This page tracks a search: what biaxial strain in the (0001) plane brings the product of resistivity and mean free path of Ru (hcp) to 4.844 ×10⁻¹⁶ Ω m², to within 0.010 ×10⁻¹⁶ Ω m²? The calculations use PBEsol in the unnamed plane-wave code. Only 0, +1, +2 and +3 % are available as settings for the runs.

Starting at +2 %, we obtain 4.747 ×10⁻¹⁶ Ω m². The value is too low. With only one run we cannot tell the direction, so a second run at +3 % follows and gives 4.842 ×10⁻¹⁶ Ω m². This lies within the tolerance, so the search stops here after two runs.